## The density of crystals that contain oxygen: locating a match

Which of 15 crystals that contain oxygen has a density of 2.90 g/cm³, within 0.20 g/cm³? We calculate the density one candidate at a time with PET-OMat-S in UPET. For each candidate, the mean atomic mass is already known:

```
candidate           mean atomic mass (u)
BaSc2SnO6 (P4/mmm)                    44
GaIn2Cu3O6 (C2/m)                     49
LaTi2BiO6 (R32)                       54
NaInO (P4/mmm)                        51
Hf2TiSiO8 (Cmm2)                      47
YB3O6 (Ibam)                          22
KAlMo2O8 (P-3m1)                      32
CsNbO3 (P4mm)                         55
Mg4CdO5 (Cm)                          29
ReMoO6 (P4/mmm)                       47
LiTiC2O6 (R32)                        17
GeO2 (C2/c)                           35
HfVO4 (P2_1/c)                        49
MnNi6O8 (Fm-3m)                       36
NbIrRu2O8 (Cmm2)                      51
```

To choose candidates, we use a trend from earlier results: among crystals that contain oxygen, a higher mean atomic mass mostly comes with a higher density.

The first candidate is GeO2, and its density comes out as 3.48 g/cm³.

The result exceeds the target. Next comes KAlMo2O8, whose mean atomic mass is lower at 32 u, and it yields 3.21 g/cm³.

Fitting a straight line to the last two results places the target at a mean atomic mass of about 29 u. Mg4CdO5, at 29 u, is the closest of those left, and its result is 3.67 g/cm³.

With Mg4CdO5, the value moves the wrong way, which shows that the mean atomic mass is not the only factor. We keep searching. We need a lower mean atomic mass and take YB3O6, with 22 u. It returns 3.60 g/cm³.

Since the value is too high, we choose LiTiC2O6, with a lower mean atomic mass of 17 u, and obtain 2.83 g/cm³.

That matches the target 2.90 g/cm³ within the tolerance, and the search stops at this crystal after five runs.